For RuMoCN (P-6m2), we look for the pressure that brings the volume per atom to 9.942 Å³, allowing a tolerance of 0.010 Å³. Each run is a MACE-MPA-0 calculation in MACE 0.3.16. For this question, results are available only for 0, 2, 4 and 6 GPa.

Our starting point is 0 GPa. There the result is 10.004 Å³.

The result is too high. Physics helps with the next choice here: pressure lowers the volume per atom. Following this, we move to 2 GPa, which gives 9.936 Å³. This value is close enough to the target, so the search is finished.